We now use VASP 6.6.1 and LDA to find out at what pressure the lattice parameter c of NbSnPb2O6 (P4/mmm) comes to 7.93 Å, allowing a tolerance of 0.01 Å. We are limited to a fixed set of settings here, namely 0, 5, 10 and 15 GPa, so no other values can be chosen.

At 0 GPa, the first run comes out at 8.07 Å. At the moment the value is too high. It helps to recall that pressure usually shortens the lattice parameters. Following this, we choose 5 GPa, and the result is 7.99 Å. Fitting a straight line to the last two runs puts the target at about 8.8 GPa. Running at the nearest available setting, 10 GPa, we obtain 7.93 Å. That is close enough to the target of 7.93 Å, and we can stop.